Looking through crystals that contain chromium for a given transverse speed of sound

I looked for a crystal among 10 crystals that contain chromium whose transverse speed of sound is 3.1 km/s, allowing 0.1 km/s either way, using PBEsol in Quantum ESPRESSO 7.5 on one candidate at a time.

From earlier calculations I already have the volume per atom for every candidate, listed below.

\begin{tabular}{lrr}
\hline
candidate & structure & volume per atom (Å³) \\
\hline
CrMo & CsCl type & 13.27 \\
Cr3W & Fm-3m & 12.36 \\
VCr3 & Fm-3m & 11.50 \\
SrCrO3 & cubic perovskite & 10.82 \\
CaCrO4 & I4\_1/amd & 13.50 \\
Cr3GaO & Pm-3m & 10.81 \\
CrW & CsCl type & 13.43 \\
Cr3Si & Pm-3n & 11.12 \\
CrW3 & Fm-3m & 14.65 \\
CrN & I4/mmm & 8.44 \\
\hline
\end{tabular}

Earlier results for crystals that contain chromium show that those with a larger volume per atom mostly have a lower transverse speed of sound. I use this to guide the choice.

The first run, on Cr3GaO, gives 4.1 km/s. That is too high, so I take a crystal with a larger volume per atom: CrMo, with 13.27 Å³. It gives 3.6 km/s. To bring the value down I go to a larger volume per atom: CrW3 at 14.65 Å³ gives 2.9 km/s. The value falls short, so the next candidate is CaCrO4, with the smaller volume per atom of 13.50 Å³. I get 3.0 km/s. So this is the one, found after four runs.